Using SevenNet and SevenNet-l3i5, we sought the biaxial strain in the (001) plane at which the maximum zone-centre phonon frequency without LO shift of Al5Sb3As2 (I-4m2) comes to 324.95 cm⁻¹, with a tolerance of 0.40 cm⁻¹. No setting other than 0, +0.5, +1 and +1.5 % can be run.

First result: 330.95 cm⁻¹, at 0 %.

Since the first run was already at an end of the range and came out too high, all remaining settings lie on one side. +1 % is next and gives 325.22 cm⁻¹.

That is within tolerance, so no further run is needed. The search took two runs.